Which pressure brings the volume per atom of Ba3Ti2PbO9 (Amm2) to 13.53 Å³ within 0.07 Å³? CHGNet 0.3.0 runs in the chgnet package decide it. Only 0, 4, 8 and 16 GPa are available as settings.

Start at 0 GPa, giving 14.34 Å³. Pressure lowers the volume per atom. With the value too high, this points to 8 GPa, which gives 13.50 Å³. That meets the target of 13.53 Å³ within tolerance after two runs. Search complete. By interpolation between runs, 13.53 Å³ itself lies at about 7.71 GPa.